**Searching niobium-doped crystals that contain oxygen for a wanted change in volume per atom**

Here it is shown how one of 16 niobium-doped crystals that contain oxygen can be found with a change in volume per atom within 0.100 % of -0.905 %. Each calculation is made with PBE in Quantum ESPRESSO 7.5 and covers a single candidate. The distance to the site's neighbours of each candidate is known from earlier calculations and is listed in the following table.

| candidate | crystal structure | defect | mean distance to neighbours (Å) |
|---|---|---|---|
| Li2HfWO6 | R3 | Nb-doped, cell of 40 atoms | 2.02 |
| BaTiO3 | R3m | Nb-doped, cell of 35 atoms | 2.02 |
| W3MoO12 | Pmm2 | Nb-doped, cell of 32 atoms | 1.94 |
| HfGeO4 | I4_1/a | Nb-doped, cell of 24 atoms | 2.19 |
| SrTiO3 | cubic perovskite | Nb-doped, cell of 40 atoms | 1.98 |
| WO3 | Im-3 | Nb-doped, cell of 32 atoms | 1.97 |
| ZrTiO4 | Pmn2_1 | Nb-doped, cell of 24 atoms | 1.96 |
| ZrTi3O8 | C222 | Nb-doped, cell of 36 atoms | 1.99 |
| MnO2 | P4_2nm | Nb-doped, cell of 36 atoms | 1.97 |
| LuScTa2O8 | P2 | Nb-doped, cell of 24 atoms | 2.02 |
| Zr2HfSiO8 | Cmmm | Nb-doped, cell of 48 atoms | 2.08 |
| ZrO2 | Ccce | Nb-doped, +1.5% biaxial strain in the (110) plane, cell of 24 atoms | 2.02 |
| Zr3HfO8 | P-42m | Nb-doped, cell of 24 atoms | 2.02 |
| TaNO | P2_1/c | Nb-doped, cell of 24 atoms | 2.11 |
| TiGeO4 | P-42_1m | Nb-doped, cell of 24 atoms | 2.01 |
| HfWO5 | Pmma | Nb-doped, cell of 28 atoms | 1.98 |

The choice of candidates can be guided by earlier results for niobium-doped crystals that contain oxygen. In those, the change in volume per atom was mostly smaller when the distance to the site's neighbours was larger.

The search is started with Nb-doped TiGeO4. Its change in volume per atom comes out as 1.993 %.

The result lies above the target. For this reason Nb-doped HfGeO4 is taken next, as its distance to the site's neighbours is larger (2.19 Å). A value of -0.857 % is obtained.

This result lies within the tolerance, and the search among the crystals is stopped here after two runs.